Calculations with MACE-MPA-0 in MACE, one candidate at a time, are used to find which of 14 crystals that contain zirconium has a formation energy of -0.55 eV/atom, within 0.10 eV/atom. Earlier calculations give the volume per atom of each candidate, listed in the table below.

\begin{tabular}{lrr}
\hline
candidate & structure & volume per atom (Å³) \\
\hline
Zr2AuBiO6 & P4/mmm & 14.27 \\
ZrHfNb2N4 & Pmm2 & 11.35 \\
ZrTiO4 & P2\_1 & 11.12 \\
ZrHf3C2N2 & P4mm & 12.22 \\
Zr2Ni & I4/mcm & 18.71 \\
Mg2ZrTiO6 & P4/mmm & 12.72 \\
Zr3Hf & P6\_3/mmc & 23.18 \\
ZrC & R3m & 15.98 \\
BaZrAl4Au4 & P4mm & 20.74 \\
ZrHfO4 & P2\_1/c & 13.03 \\
Zr4Al2CO & P-31m & 16.85 \\
ZrNiSi2 & P4/mmm & 14.29 \\
KZr2BiO6 & C2/m & 18.93 \\
Zr2Nb3C2N3 & Cm & 11.73 \\
\hline
\end{tabular}

Earlier calculations on crystals that contain zirconium show that the formation energy mostly increases with the volume per atom. This rule, which we apply only to crystals that contain zirconium, guides the choice. Our first choice is ZrHfNb2N4, which gives -1.41 eV/atom. We are below the target, so we move to Zr2AuBiO6, with a larger volume per atom of 14.27 Å³. Its result is -2.18 eV/atom. Contrary to the rule of thumb, Zr2AuBiO6 takes us further from the target. Other factors besides the volume per atom must play a role, and we carry on. Since the value is too low, we look for a larger volume per atom. KZr2BiO6, at 18.93 Å³, gives -2.62 eV/atom. This goes against our rule of thumb: KZr2BiO6 lies further from the target. Clearly the volume per atom does not decide everything, and the search goes on. We are below the target, so we move to Zr3Hf, with a larger volume per atom of 23.18 Å³. Its result is 0.00 eV/atom. This is too high, so we turn to a crystal with a smaller volume per atom: BaZrAl4Au4, with 20.74 Å³. It gives -0.51 eV/atom. We have found the crystal we were looking for, which ends the search.